**Matching a target effective electron mass among crystals that contain chlorine**

The target was an effective electron mass of 0.365 mₑ, within 0.020 mₑ, among 10 crystals that contain chlorine. Each candidate was calculated separately with PBEsol in VASP.

Values of the band gap, taken from earlier calculations, were available for all candidates and are listed below.

```
candidate       structure  band gap (eV)
Cs2AgBiCl6          Fm-3m           1.59
Li4H8I2BrClO4          Pm           4.00
CsRbTl2Cl6          F-43m           0.69
Sr2H2BrCl            P4mm           3.67
Cs4SnPbCl12        P4/mmm           1.60
Rb2InAgBr3Cl3        Fmm2           0.33
LiClO4           P4_2/nmc           5.51
Li6AsClO5           F-43m           3.79
Cs4Br3Cl            Im-3m           4.54
Cs4NaLiSb2Cl12     I4/mmm           1.03
```

The choice of candidates followed earlier results for crystals that contain chlorine, in which a larger band gap mostly came with a larger effective electron mass.

1. First, Li6AsClO5 was calculated, giving 0.554 mₑ.
2. The result exceeded the target, and Cs2AgBiCl6, whose band gap was 1.59 eV, was chosen for its smaller band gap. It gave 0.365 mₑ.

The result matched the target of 0.365 mₑ within the tolerance, so this crystal was the one sought.